# Elastic constant C12 across crystals of space group P4/mmm: search for a target value

Using UPET with PET-OMAD-S, candidates from 8 crystals of space group P4/mmm are calculated one by one until one has an elastic constant C12 of 54.5 GPa within 3.0 GPa.

The mean nearest-neighbour distance of each candidate is known from earlier calculations, as listed below.

| candidate | mean nearest-neighbour distance (Å) |
|---|---|
| Li2Mg3As2S | 2.6012 |
| CdPbSe2 | 2.9422 |
| ScHfRu2 | 2.7511 |
| SrCuO2 | 2.1042 |
| Al3Cu | 2.6422 |
| LiZnH2 | 1.9092 |
| NaSc2HgTe4 | 2.9769 |
| Cs2SnPbCl6 | 2.9972 |

Guiding the choice is a trend from earlier results for crystals of space group P4/mmm: those with a larger mean nearest-neighbour distance mostly have a lower elastic constant C12. A first calculation, for Al3Cu, returns 68.0 GPa. Since the result exceeds the target, ScHfRu2 follows, with a larger mean nearest-neighbour distance of 2.7511 Å, and yields 91.7 GPa. This time the rule fails: ScHfRu2 moves away from the target, so more than mean nearest-neighbour distance is at play. The search proceeds. With the value too high, Cs2SnPbCl6 is tried next for its larger mean nearest-neighbour distance of 2.9972 Å. Result: 27.9 GPa. From the last two results, a straight line points to a mean nearest-neighbour distance near 2.8946 Å. Running CdPbSe2, at 2.9422 Å, gives 56.5 GPa. With a result matching 54.5 GPa, this crystal is the one looked for. It took four runs.